To identify which of 10 films with (10-10) faces had a surface energy of 1.20 J/m² within 0.10 J/m², the candidates were calculated individually with SevenNet-l3i5 in SevenNet. For each candidate, the mean nearest-neighbour distance obtained in earlier calculations is listed in the table that follows.

```
candidate       crystal structure    film  mean nearest-neighbour distance (Å)
MgZnO2(10-10)                R-3m   4.4 Å                                1.917
CdTe(10-10)                P3_221  13.3 Å                                2.781
CoRu(10-10)                 P-3m1   4.6 Å                                2.365
In3Ni2(10-10)               P-3m1   3.8 Å                                2.595
Ti3CN2(10-10)               P-3m1   7.8 Å                                1.982
CsC8(10-10)                P6/mmm   4.3 Å                                1.497
Ag2Au7(10-10)               P-31m   8.6 Å                                2.858
Al(10-10)                     hcp   7.4 Å                                2.824
ZnCoTe2(10-10)              P-3m1  14.5 Å                                2.609
Ni(10-10)                     hcp  10.8 Å                                2.462
```

In earlier results for films with (10-10) faces, crystals whose mean nearest-neighbour distance was larger mostly had a lower surface energy. Candidates were chosen with this in mind.

For ZnCoTe2(10-10), the first candidate, the calculated surface energy was 0.26 J/m². To raise the result, a candidate with a smaller mean nearest-neighbour distance was selected, namely Ti3CN2(10-10) (1.982 Å). It gave 2.80 J/m². A linear estimate based on the last two results gave a mean nearest-neighbour distance of about 2.377 Å. The candidate CoRu(10-10), with 2.365 Å, was closest and resulted in 2.66 J/m². Being too high, the result led to the choice of In3Ni2(10-10), a crystal with a larger mean nearest-neighbour distance of 2.595 Å, which yielded 0.89 J/m². By a linear estimate from the two latest results, the target corresponds to a mean nearest-neighbour distance of about 2.555 Å. The closest remaining candidate, Ni(10-10) at 2.462 Å, yielded 2.11 J/m². The search, which comprised five runs in total, did not produce the wanted crystal. Its guiding rule and the results obtained up to that point required a mean nearest-neighbour distance from 2.462 Å to 2.595 Å, and no remaining candidate met this condition. The nearest result, 0.89 J/m², belonged to In3Ni2(10-10).